The aim here is to find the biaxial strain in the (0001) plane at which ScAlN2 (R-3m) has a mean nearest-neighbour distance of 2.117 Å, to within 0.002 Å. The runs were done with PBEsol in Quantum ESPRESSO. Bear in mind that we can only look at -1.6, -0.8, 0, +0.8 and +1.6 %, since those are the settings for which runs can be done here.

The first run, at 0 %, gives 2.111 Å.
The value so far is too low. Since stretching a crystal usually moves its atoms apart, the next setting to try is +1.6 %, which gives 2.131 Å.
A straight-line estimate through the last two runs lands at about +0.48 %. Since +0.8 % is the nearest available setting, that was run next, giving 2.121 Å.
Here the available settings are simply too coarse. The target of 2.117 Å falls between neighbouring settings 0 % and +0.8 %, and neither result is within the tolerance. Interpolating in a straight line gives about +0.48 %. The closest actual result is 2.121 Å, for +0.8 %.